For ZrHfN2 (C2/m), I searched for the biaxial strain in the (010) plane that brings the mean nearest-neighbour distance to 2.2694 Å ± 0.0007 Å. All runs used MACE-MPA-0 in MACE 0.3.16. My runs are restricted to a fixed set of settings, namely 0, +0.8, +1.6 and +2.4 %.

Starting point: +1.6 %, result 2.2674 Å. At this point the result is too low. I know that stretching a crystal usually moves its atoms apart, so the next setting to try is +2.4 %. It gave 2.2711 Å. I found no setting that gives 2.2694 Å within the tolerance. The settings +1.6 % and +2.4 % are adjacent, and their results lie on either side of the target without reaching it. Of the two, +2.4 % comes closest with 2.2711 Å. Interpolating linearly, the target would be reached at about +2.03 %.